# Finding the strain along [100] under uniaxial stress at which Ge4Te3Se (Pm) reached a chosen band gap

I wanted to know at which strain along [100] under uniaxial stress the band gap of Ge4Te3Se (Pm) would come to 0.306 eV, within 0.006 eV. This was worked out with r2SCAN calculations in GPAW. The atomic positions and cell shapes came from an earlier relaxation with r2SCAN+rVV10. Because runs were possible at -1.6, -0.8, 0, +0.8 and +1.6 % only, the search was restricted to this set of settings.

A first run was made at 0 %. It gave 0.343 eV. The value was above the target. Since one run could not show the direction, a second run was made at -0.8 %, which gave 0.371 eV. A linear estimate based on the last two runs gave about +1.06 %. The run at the nearest available setting, +0.8 %, gave 0.307 eV. Since this lay within the tolerance, no further runs were needed, and three runs had been made in total.

The runs were recorded in the table below in the same order as they were made.

| strain (%) | band gap (eV) |
|---|---|
| 0 | 0.343 |
| -0.8 | 0.371 |
| 0.8 | 0.307 |